A beginner's guide to choosing among sheets that contain selenium by interlayer binding energy

Our question: among 12 sheets that contain selenium, which one has an interlayer binding energy of 0.555 J/m², to within 0.010 J/m²? Each candidate is calculated separately with PBE+D3(BJ) in VASP 6.6.1. Here is the layer spacing for each candidate, as found in earlier calculations.

| candidate | form | layer spacing (Å) |
|---|---|---|
| Sb2Se3 | turned 180°, Se over Se | 10.41 |
| Sb2Te2Se | parallel, Te over Te | 9.79 |
| NbSeS | turned 180°, Se over S | 6.58 |
| HfTeSe | turned 180°, Te over Se | 7.03 |
| WSeS | parallel, Se over W | 6.26 |
| MoSeS | parallel, S over Mo | 6.17 |
| BiSbSe3 | turned 180°, Se over Sb | 9.62 |
| ZnSnSe2 | parallel, Se over a hollow | 7.89 |
| GaInTeSe | turned 180°, Te over a hollow | 8.23 |
| WSe2 | parallel, Se over W | 6.41 |
| TaSeS | parallel, Se over a hollow | 6.12 |
| Sb2TeSeS | parallel, Te over Se | 9.53 |

When we look at earlier results for sheets that contain selenium, a larger layer spacing tends to go with a lower interlayer binding energy. That gives us a sensible way to choose. First up is Sb2TeSeS, for which we obtain 0.407 J/m². The result is below the target. Following the rule of thumb, we move to a smaller layer spacing and choose HfTeSe (7.03 Å), which gives 0.292 J/m². With HfTeSe, the search moved away from the target despite the rule of thumb. The layer spacing does not decide everything, and we continue. Since the value falls short, we look for a smaller layer spacing. TaSeS has 6.12 Å, and its result is 0.549 J/m². This lies within the tolerance, so the search ends with this crystal.